A crystal is sought among 13 crystals of space group Pm whose minimum direct gap lies within 0.10 eV of 0.80 eV. The candidates are calculated in turn with HSE06@PBE, run in GPAW. Structural relaxation preceded the calculations and was done with rev-vdW-DF2. The mean atomic mass of each candidate is already known and listed below.

\begin{tabular}{lr}
\hline
candidate & mean atomic mass (u) \\
\hline
Mo4Te7Se & 113.0 \\
Sn2Pb2Te3Se & 139.2 \\
SnPbI2Br2 & 123.3 \\
Ge7SnSe6S2 & 72.8 \\
Ge2Bi3SbTe8 & 136.8 \\
Ge4S3O & 50.3 \\
AlB5As6 & 44.2 \\
Ga4In4Se7S & 82.7 \\
Mo4Se7S & 80.7 \\
WMoO6 & 47.0 \\
SiAs2TeO8 & 36.1 \\
WMoBr4O4 & 66.3 \\
Pb8TeSe5S2 & 140.3 \\
\hline
\end{tabular}

For crystals of space group Pm, earlier results suggest that a higher mean atomic mass usually comes with a smaller minimum direct gap, so the choice follows that trend.

For AlB5As6, chosen first, the result is 1.40 eV.

A candidate with a higher mean atomic mass should bring the value down. The next one is WMoBr4O4, whose mean atomic mass is 66.3 u, and it gives 2.24 eV.

Against the rule of thumb, WMoBr4O4 lies further from the target than the previous candidate. Factors other than the mean atomic mass also play a part. The search continues. Since the value exceeds the target, we turn to a crystal with a higher mean atomic mass, SnPbI2Br2 (123.3 u). Its result is 2.44 eV.

The result for SnPbI2Br2 moved away from the target, contrary to the rule of thumb. The mean atomic mass is therefore not all that determines the result. The search continues. Since the value exceeds the target, we turn to a crystal with a higher mean atomic mass, Pb8TeSe5S2 (140.3 u). Its result is 0.57 eV.

Joining the last two results by a straight line gives a mean atomic mass of about 138.2 u for the target. Among those left, Sn2Pb2Te3Se is closest, at 139.2 u, and it gives 0.76 eV.

This matches the target of 0.80 eV within the tolerance. The crystal sought has been found.